The electron affinity of films that contain mercury and the search for a target value

For a set of 10 films that contain mercury, the task is to find one with an electron affinity of 4.115 eV, within 0.060 eV. Candidates are calculated one by one with LDA in CP2K 2026.2.

The band gap of each candidate is known from earlier calculations and is listed in the table below.

| candidate | crystal structure | film | band gap (eV) |
|---|---|---|---|
| Zn5Cd3Hg2O10(11-20) | – | 8 Å, Hg at the surface | 1.0 |
| ZnHgSe2(11-20) | R3m | 4.1 Å | 1.7 |
| Hg2AsI(11-20) | R3m | 8.9 Å | 1.2 |
| Cd2HgTe2Se(11-20) | P3m1 | 4.5 Å | 1.8 |
| HgGeSb2(11-20) | R3m | 4.5 Å | 0.5 |
| Zn3Hg2SeS4(010) | Imm2 | 5.9 Å | 1.1 |
| HgSO4(100) | Pmn2_1 | 16.4 Å | 1.4 |
| CdHgSeS(11-20) | R3m | 8.4 Å | 1.0 |
| HgZnTe2(11-20) | R3m | 6.7 Å | 1.2 |
| Hg2TeS(11-20) | R3m | 6.6 Å | 0.8 |

Among films that contain mercury, a larger band gap has mostly come with a smaller electron affinity in earlier results. The search used this to decide which candidate to try.

The first calculation, for CdHgSeS(11-20), gives 4.666 eV. This is too high, so a crystal with a larger band gap is next: Hg2AsI(11-20), whose band gap is 1.2 eV. It gives 4.108 eV. This crystal meets the target within the tolerance, which ended the search after two runs.